Calculations with PBE in SIESTA are used to find the biaxial strain in the (010) plane at which ZrWMo2N4 (P2/m) attains a mean nearest-neighbour distance of 2.1807 Å, to within 0.0020 Å. Runs can be carried out at -2, -1, 0, +1 and +2 %, and at no other setting.

The opening run is made at 0 % and gives 2.1902 Å.

The value obtained so far is too high. Since stretching a crystal usually moves its atoms apart, the next run uses -2 %, which gives 2.1710 Å.

The last two runs, joined by a straight line, point to roughly -1.0 %. At -1 %, the closest setting that can be used, the result is 2.1804 Å.

The result therefore matches the target of 2.1807 Å within the tolerance, and no further runs are needed.